The task in this exercise is to find the strain along [100] under uniaxial stress that brings the minimum direct gap of In2SiGeO7 (Cm) to 2.578 eV, to within 0.008 eV, using PBE as implemented in CP2K 2026.2. Before these calculations, all structures were relaxed with a different method, PBEsol. Calculations are available only at the following settings: -3, -2, -1 and 0 %.

To start, we try 0 %, which gives 2.535 eV. Here the first result is too low, and it came from an extreme setting. That leaves settings on one side only. Taking -2 % next, we obtain 2.637 eV. Drawing a straight line through the last two points gives an estimate of about -0.8 %. We run the nearest setting, -1 %, and get 2.583 eV. Since this result is within the tolerance of the target, no further run is needed.

Below, the runs just described are set out in the order they were performed.

| strain (%) | minimum direct gap (eV) |
|---|---|
| 0 | 2.535 |
| -2 | 2.637 |
| -1 | 2.583 |